Problem: determine the biaxial strain in the (110) plane that gives C (diamond) a strain normal to the plane of 0.24 % ± 0.04 %. Method: PET-OMat-S+D3(BJ), as run in UPET. The setting can take only the values -3, -1.5, +1.5 and +3 %, and each run uses one of these.

We begin at +3 %, which yields -0.32 %. Result so far: too low. Physical basis for the next step: a crystal that is stretched in a plane usually gets thinner across it. Next setting: -1.5 %, giving 0.23 %. The result lies within the tolerance of the target value, and the search stops after two runs.